Selection by density among crystals that contain sulfur

This section searches 9 crystals that contain sulfur for one whose density is 6.103 g/cm³, within 0.080 g/cm³. Each candidate is calculated separately with PET-OMAD-S+D3(BJ) in UPET. The candidates and their known mean atomic mass are listed below.

| candidate | mean atomic mass (u) |
|---|---|
| SiGeSe2S2 (P1) | 53.8 |
| Sb2S3 (R-3m) | 67.9 |
| Mg2SeS (P-4m2) | 39.9 |
| W2Mo2Te5SeS2 (Pm) | 111.7 |
| MgCdHgS3 (P3m1) | 72.2 |
| BiSb3Se2S4 (Cm) | 86.0 |
| ZnGa2S4 (R-3m) | 47.6 |
| Zn2CdSeS2 (I-4m2) | 64.4 |
| In2Cu2SeS3 (C2) | 66.5 |

For crystals that contain sulfur, a higher mean atomic mass has in earlier results usually been accompanied by a higher density. The next candidate was selected accordingly. The first calculation, for SiGeSe2S2, yields a density of 3.993 g/cm³. The result lies below the target, so MgCdHgS3, whose mean atomic mass is higher at 72.2 u, is calculated next. It yields 5.115 g/cm³. A linear estimate from the last two results places the target near a mean atomic mass of 88.4 u. The closest remaining candidate is BiSb3Se2S4 (86.0 u), which gives 6.063 g/cm³. This crystal is therefore the one sought.